This section determines the biaxial strain in its plane at which the electron affinity of AlCl3 (single layer) equals 2.528 eV to within 0.020 eV, using PBE calculations in Quantum ESPRESSO 7.5. The available runs are restricted to -1, 0, +1 and +2 %, and no intermediate settings can be computed.

The first run, at 0 %, gives 2.428 eV.

The first result lies below the target, but the direction in which to proceed cannot be inferred from one run. At +2 %, the value is 2.677 eV.

From a linear estimate based on the last two runs, the target lies at about +0.8 %. The next run is therefore made at +1 %, the nearest available setting, and gives 2.522 eV.

The target, 2.528 eV, is thus reached within the tolerance after three runs.